At which isotropic strain does the shortest interatomic distance of Tl (hcp) reach 3.340 Å, within 0.007 Å? Calculations with PBEsol in the unnamed code answer this. We can compute the crystal only at -3, -2.5, -2, -1.5, -1, -0.5, 0, +1.5, +2.5 and +3 %.

We start at 0 % and obtain 3.393 Å. So far the result is too high, and physics points the way: stretching the lattice lengthens the bonds. The search therefore tries −1.5 % and obtains 3.342 Å. That meets the target of 3.340 Å within the tolerance, so no further runs are needed.